Among 12 films that contain oxygen, the search looks for one with an electron affinity of 5.285 eV, within 0.100 eV. Each candidate is calculated separately with LDA in CP2K 2026.2. A prior relaxation with PBE provided the crystal structures for these calculations. Values of the band gap, known from earlier calculations, are available for every candidate:

```
candidate	crystal structure	film	band gap (eV)
Zn3CdO4(11-20)	P3m1	6.7 Å	1.1
LaAl2BiO6(100)	I-42m	8.1 Å	2.1
SiO2(010)	Pna2_1	17.8 Å	4.3
Ga2O3(100)	C2/m	12.1 Å	1.8
MgGeO3(001)	C2/m	11.8 Å	2.2
KIO4(001)	I4_1/a	6.5 Å	2.8
AlIn2Cu3O6(010)	C2/m	9.6 Å	0.2
Y2Si2O7(110)	C2/m	10.8 Å	4.1
Al2O3(0001)	R-3c	4.4 Å	3.4
MgCd3O4(010)	Cm	8.9 Å	0.8
AlInCu2O4(11-20)	P-3m1	7.8 Å	0.2
PbSeO3(001)	P2_1/m	12.8 Å	3.1
```

Earlier results for films that contain oxygen show that those with a larger band gap mostly have a smaller electron affinity. The search uses this to choose the next candidate. For Y2Si2O7(110), the first candidate, the result is 2.609 eV. Too low. The next candidate, Zn3CdO4(11-20), has a smaller band gap of 1.1 eV and gives 5.288 eV. That is within the tolerance, which ends the search with this crystal.